# Screening crystals that contain tungsten by mean nearest-neighbour distance

Which of 12 crystals that contain tungsten has a mean nearest-neighbour distance of 2.40 Å, within 0.01 Å? You calculate the mean nearest-neighbour distance for one candidate at a time with PBE+D3(BJ) in VASP 6.6.1. The table gives the mean atomic mass, already known, for every candidate.

```
candidate           mean atomic mass (u)
W5Se4S6 (Cm)                          95
TiW2MoTe3Se4S (Pm)                   104
ReWSe4 (P-6m2)                       114
WSnSeS3 (Pm)                          80
W2TeSe3 (P-3m1)                      122
TaW2MoS8 (P3m1)                       75
WSn3S8 (Imm2)                         66
VW3Se2S6 (Imm2)                       79
WSe3 (P4/ncc)                        105
WAsBr (P6_3mc)                       113
TaReW2Se8 (P-6m2)                    114
WMo2S6 (Cm)                           63
```

We pick candidates with a simple rule that holds for crystals that contain tungsten: a higher mean atomic mass usually comes with a larger mean nearest-neighbour distance.

You start with WSnSeS3, which gives 2.46 Å.

That is too high, so the next candidate has a lower mean atomic mass: WMo2S6, with 63 u. It gives 2.40 Å.

That matches the target of 2.40 Å, and the search ends after two runs.